## Looking for the right lattice parameter b among crystals of space group P2 that contain oxygen

There are 8 crystals of space group P2 that contain oxygen to choose from, and the target is a lattice parameter b of 5.708 Å, within 0.004 Å. Each candidate gets its own rSCAN calculation in VASP.

The table below lists the mean atomic mass of each candidate, known beforehand.

| candidate | mean atomic mass (u) |
|---|---|
| LaScTa2O8 | 56.15 |
| YScTa2O8 | 51.98 |
| MgZnMo2O8 | 34.13 |
| MgZnW2O8 | 48.78 |
| GeSn3O8 | 46.40 |
| LuScTa2O8 | 59.15 |
| ScTa2AlO8 | 46.82 |
| MgZnTe2O8 | 39.41 |

Earlier results for crystals of space group P2 that contain oxygen show that those with a higher mean atomic mass mostly have a larger lattice parameter b as well, which helps guide the choice. First up is MgZnMo2O8, with a result of 5.700 Å. Since the value is below the target, MgZnTe2O8 follows, its mean atomic mass of 39.41 u being higher. It returns 5.609 Å. That result for MgZnTe2O8 does not fit the rule of thumb, showing that more than mean atomic mass is at play. More candidates remain to be tried. To bring the value up, a crystal with a higher mean atomic mass is chosen: LaScTa2O8, at 56.15 u. It gives 5.711 Å. This crystal fits, and the search ends here.